At which share of W replaced by Re does WSeS (R3m) attain a density of 8.83 g/cm³ within 0.02 g/cm³? I address this question with PBE+D3(BJ) in GPAW 26.7.0. Only the settings 0, 25, 50, 75 and 100 % could be computed, so the answer has to be chosen from among them.

The initial run at 75 % gives a value of 9.05 g/cm³. This is too high, and a single run does not show which direction to take, so I run a second calculation at 50 %. It gives 9.01 g/cm³. Moving on in the same direction to 25 %, since the last step fell short, I find 9.00 g/cm³. The last step helped but did not go far enough. A run further on, at 0 %, yields 8.84 g/cm³. The result agrees with 8.83 g/cm³ within the tolerance, which concluded the search. In total I made four runs.